At which pressure does the Fermi velocity of TiFe (CsCl type) reach 4.085 ×10⁵ m/s, within 0.010 ×10⁵ m/s? Calculations with PW91 in VASP answer this. Calculations are available only at the following settings: 0, 2, 4 and 8 GPa.

The first run, at 4 GPa, gives 4.217 ×10⁵ m/s. This is too high, and a single run does not tell us in which direction to move, so a second run is made at 2 GPa. It gives 4.148 ×10⁵ m/s. By a linear estimate from the two latest runs the target lies at about 0.2 GPa, so the next run is made at 0 GPa, the nearest setting available. It gives 4.079 ×10⁵ m/s. The target of 4.085 ×10⁵ m/s is thus met within the tolerance, and the search ends.

Taken together, the runs just described form the sequence shown in the table below.

| pressure (GPa) | mean Fermi velocity (×10⁵ m/s) |
|---|---|
| 4 | 4.217 |
| 2 | 4.148 |
| 0 | 4.079 |